### Finding the pressure that gives Mg4CBr4 (I4/mmm) its wanted lattice parameter a

The task: find the pressure that gives Mg4CBr4 (I4/mmm) a lattice parameter a of 4.738 Å, within 0.008 Å. We use SevenNet-l3i5 in SevenNet 0.13.0. Only the settings 0, 1.5, 3 and 6 GPa are available for a run, and the search stays within them.

We start at 6 GPa and obtain 4.662 Å.

The current result is too low. Since pressure usually shortens the lattice parameters, the next run moves to 3 GPa, which gives 4.733 Å. That is close enough to the target of 4.738 Å, and the search ends here.